# Finding the share of Cl replaced by Br at which K2WCl6 (Fm-3m) reaches a chosen mean nearest-neighbour distance

This part asks at which share of Cl replaced by Br the mean nearest-neighbour distance of K2WCl6 (Fm-3m) comes to 2.637 Å, with a tolerance of 0.008 Å. To answer this, calculations were run with PBE in VASP 6.6.1. No settings other than 0, 33.3, 50, 83.3 and 100 % can be used in the calculations.

Starting at 100 %, the calculated value is 2.806 Å.

Since the first result was too high and it came from the setting at the very end of the range, the search had to move in the only direction left. This led to 83.3 %, which gave 2.760 Å.

Following a straight line through the last two points, the target should be reached at about 39 %. At 33.3 %, the closest setting available, the result is 2.681 Å.

A linear estimate from the last two runs gives about 5 %. The next run is therefore made at 0 %, the nearest available setting, and gives 2.638 Å.

This is within the tolerance of the target, so the search ends here.